## Searching crystals that contain chromium for a chosen volume per atom

The search covers 9 crystals that contain chromium, looking for one with a volume per atom of 25.9 Å³, within 0.1 Å³. Each candidate is calculated separately with PBEsol in Quantum ESPRESSO.

We already have the mean atomic mass of each crystal, as listed here.

<table>
<tr><th>candidate</th><th>structure</th><th>mean atomic mass (u)</th></tr>
<tr><td>BaCrO3</td><td>cubic perovskite</td><td>47.5</td></tr>
<tr><td>CrWSi4</td><td>Cmmm</td><td>58.0</td></tr>
<tr><td>Cr3TlB4</td><td>Pmmm</td><td>50.5</td></tr>
<tr><td>Cr3Ge</td><td>Cmmm</td><td>57.2</td></tr>
<tr><td>CrSi</td><td>P2_13</td><td>40.0</td></tr>
<tr><td>La2VCrO6</td><td>R-3</td><td>47.7</td></tr>
<tr><td>Cs2CrFeCl6</td><td>C2/m</td><td>58.6</td></tr>
<tr><td>MnCr2O4</td><td>spinel</td><td>31.8</td></tr>
<tr><td>CrB</td><td>I4_1/amd</td><td>31.4</td></tr>
</table>

Within crystals that contain chromium, earlier results link a higher mean atomic mass to a larger volume per atom in most cases. That link steers the choice.

For La2VCrO6, the first candidate, the result is 11.6 Å³. Since the result is too low, the search turns to Cs2CrFeCl6, whose mean atomic mass is higher at 58.6 u. Its result is 25.9 Å³. That is close enough to the target to end the search, after two runs, with this crystal.